The question is at which pressure the lattice parameter a of Ta2Nb3N5 (C2/m) reaches 10.350 Å, within 0.004 Å. Calculations with r2SCAN in VASP answer it. Runs can be carried out at 0, 2, 4 and 8 GPa and at no other settings.

The search starts at 4 GPa. The result is 10.311 Å. The current value is too low. From physics, pressure usually shortens the lattice parameters. The search therefore moves to 0 GPa. This run gives 10.352 Å. That meets the target of 10.350 Å. No further runs are needed. By interpolation, the setting for exactly 10.350 Å is about 0.20 GPa.